To find which of 10 crystals that contain molybdenum has an elastic constant C33 of 283.2 GPa, within 10.0 GPa, we run SevenNet-l3i5 calculations in SevenNet on one candidate at a time.

We start from the volume per atom values of the candidates, which come from earlier calculations:

```
candidate	volume per atom (Å³)
CrMo3N4 (P-3m1)	9.93
AlCo6Mo (P-6m2)	11.45
TiTa2Mo2C5 (I4/mmm)	10.74
MoN (wurtzite)	12.05
ReMoP2 (P-3m1)	14.44
TaMoN (P3m1)	12.77
HfMoN2 (P-3m1)	11.24
TiCo4Mo (P-6m2)	12.22
TiMoC (P3m1)	12.69
Nb3AlPtMo3 (R3)	16.61
```

We can use a trend from earlier results: in crystals that contain molybdenum, a larger volume per atom usually comes with a lower elastic constant C33.

We start with HfMoN2. Its elastic constant C33 comes out as 633.6 GPa. To come down, we choose Nb3AlPtMo3, whose volume per atom is larger, at 16.61 Å³. Its result is 284.2 GPa. So this is the crystal we wanted, found after two runs.